### Matching a target mean nearest-neighbour distance of LuSc5Ta2O14 (C2) through adjustment of the biaxial strain in the (001) plane

This section seeks the biaxial strain in the (001) plane for which LuSc5Ta2O14 (C2) attains a mean nearest-neighbour distance of 2.026 Å, allowing a deviation of 0.001 Å. The mean nearest-neighbour distance is calculated with PET-MAD-S 1.6+D3(BJ) using UPET. Runs were possible at 0, +1.2, +2.4 and +3.6 % only, and the discussion below is confined to these settings.

The search begins at 0 %, where the result is 2.017 Å.

At +2.4 %, the calculation gives 2.026 Å. This setting was selected because the preceding value was too low and because stretching a crystal usually moves its atoms apart.

At +2.4 %, the calculation gives 2.026 Å, which satisfies the target of 2.026 Å. In total, two runs were required.